I look for the biaxial strain in the (0001) plane at which the volume per atom of YSc2N3 (P-3m1) comes to 12.276 Å³, within 0.020 Å³, using PBE in VASP. My calculations cover -2.4, -1.6, -0.8 and 0 % and nothing else.

I start at 0 %, which gives 12.584 Å³. Because stretching a crystal usually gives it more volume and the current value is too high, the next setting to try is -1.6 %. It gives 12.271 Å³. With this, the search is done. The result is within the tolerance, and it took two runs.